Dependence of the volume per atom of GeO2 (rutile) on biaxial strain in the (001) plane

Calculations with PBE in VASP serve to find the biaxial strain in the (001) plane that brings the volume per atom of GeO2 (rutile) to 9.566 Å³, to within 0.030 Å³. Calculations are available only at -1.5, 0, +1.5 and +3 %, so the answer must be chosen from these settings.

A first calculation at 0 % yields 9.748 Å³. The value so far is too high. Since stretching a crystal usually gives it more volume, the next run uses -1.5 %, which gives 9.549 Å³. The result is within the tolerance, which ends the search after two runs.